For TiN (rock salt), the pressure required to bring the lattice parameter a to 4.2516 Å, within 0.0010 Å, was established by a series of PBE calculations with CP2K. No runs are possible at settings other than 0, 1.5, 3, 4.5 and 6 GPa.

A first run at 3 GPa gave 4.2370 Å. The value obtained so far was too low. Since pressure usually shortens the lattice parameters, the search moved to 0 GPa, which gave 4.2521 Å. With this value, the target is reproduced within the tolerance, and the search was terminated.